### Choosing the biaxial strain in the (001) plane that gives Sr2MgWO6 (I4/m) a wanted birefringence

We want the biaxial strain in the (001) plane at which Sr2MgWO6 (I4/m) has a birefringence of 0.0256, give or take 0.0006. To find it we run PBE calculations with VASP 6.6.1. We're limited here, because the only settings available for a run are -3.6, -2.4, -1.2 and 0 %.

Our opening run at 0 % yields 0.0141. An extreme setting was tried first, and its value is too low. The search therefore moves to the remaining side, starting with -1.2 %, which yields 0.0187. That moved the right way but not far enough, so we go further, to -2.4 %, and get 0.0225. From the last two runs, a straight line suggests about -3.4 %. So -3.6 % is next, being the nearest we have, and it comes out at 0.0253. That result is within the tolerance, and the search ends.